Finding the strain along [001] under uniaxial stress that gives Cu3Au (Cu3Au type) a target mean nearest-neighbour distance

We look for the strain along [001] under uniaxial stress at which Cu3Au (Cu3Au type) has a mean nearest-neighbour distance of 2.6272 Å, within 0.0020 Å, using r2SCAN calculations in VASP. Calculations are available only at the following settings: 0, +1, +2 and +3 %.

Starting at 0 %, the run gives 2.6425 Å. Starting at an extreme setting gave a value above the target. The remaining candidates therefore all lie on one side, and +2 % is tried next. The result is 2.6217 Å. Since the target falls between the runs at 0 % and +2 %, we try +1 %, between them, and obtain 2.6315 Å. No setting meets the tolerance. The target of 2.6272 Å lies between the results for the neighbouring settings +1 % and +2 %, but neither is close enough. The nearer one is +1 %, with 2.6315 Å. A straight line between the two results reaches the target at about +1.4 %.

All runs from this section are collected in the following table in the order they were carried out.

```
strain (%),mean nearest-neighbour distance (Å)
0,2.6425
2,2.6217
1,2.6315
```